The search covers 11 films that contain lead. The goal is an electron affinity of 3.85 eV within 0.03 eV, calculated for each candidate in turn with r2SCAN in VASP 6.6.1. The structures come from an earlier relaxation with PBEsol, not with the method used here.

The following table shows, for each candidate, the band gap that earlier calculations report.

| candidate | crystal structure | film | band gap (eV) |
|---|---|---|---|
| PbF2(010) | Pnma | 3.9 Å | 5.2 |
| Pb2SeS(100) | P4/nmm | 6.4 Å | 0.7 |
| Hg5Ge3Pb2S5(11-20) | – | 9 Å, Pb at the surface | 0.8 |
| SnPbSe2(11-20) | R-3m | 8.5 Å | 1.0 |
| Pb3TeSeS(110) | I4mm | 9.3 Å | 0.9 |
| Sn2PbSe3(11-20) | P-3m1 | 4.2 Å | 1.5 |
| SnPb2S3(001) | Immm | 12.4 Å | 0.8 |
| Pb3TeSe2(010) | P2_1/m | 6.6 Å | 0.7 |
| PbHCl(11-20) | P6_3/mmc | 7.8 Å | 1.3 |
| Pb3SeS2(001) | Immm | 19.0 Å | 0.3 |
| CdPbSe2(100) | Pmn2_1 | 8.1 Å | 1.5 |

Among films that contain lead, those with a larger band gap mostly have a smaller electron affinity in earlier results, and this guides our choice.

For Hg5Ge3Pb2S5(11-20), the first candidate, you obtain 3.43 eV. The result lies below the target. You move to a smaller band gap and pick Pb3SeS2(001) (0.3 eV), which yields 4.00 eV. The value is too high. Next is Pb2SeS(100), whose band gap of 0.7 eV is larger, and the result is 3.86 eV. That matches the target of 3.85 eV, and the search ends after three runs.